Which of 11 crystals that contain indium has a band gap of 1.406 eV, within 0.100 eV? Calculations with HSE06 in the unnamed plane-wave code, one candidate at a time, can find out. Structural relaxation was done beforehand, with PBE. Already on hand for all candidates is the mean atomic mass, given below.

| candidate | structure | mean atomic mass (u) |
|---|---|---|
| GaIn3N4 | P-43m | 58.8 |
| GaInAsP | P-4m2 | 72.6 |
| Sc4Al3InN8 | C2/m | 30.5 |
| Sc4InN5 | R-3m | 36.5 |
| InAs | wurtzite | 94.9 |
| InBiTeS2 | Imm2 | 103.1 |
| LiIn2CuSe4 | I-4 | 77.0 |
| GaInAsN | Cm | 68.4 |
| Zn4GaInO7 | P6_3/mmc | 42.9 |
| ScAl2InN4 | P3m1 | 33.7 |
| Y2Sc2AlIn3N8 | P2 | 47.0 |

Previous results offer a hint for crystals that contain indium: where the mean atomic mass is higher, the band gap is mostly smaller.

The first candidate is Sc4InN5, and its band gap comes out as 1.525 eV.

Too high, then. Next is Zn4GaInO7, whose mean atomic mass of 42.9 u is higher, and it yields 2.628 eV.

Against expectation, Zn4GaInO7 lands further from the target. Clearly mean atomic mass alone does not decide the outcome, and the search continues. Since the value is above the target, LiIn2CuSe4 follows, its mean atomic mass of 77.0 u being higher. It returns 1.403 eV.

That matches the target of 1.406 eV, so this crystal is the one sought.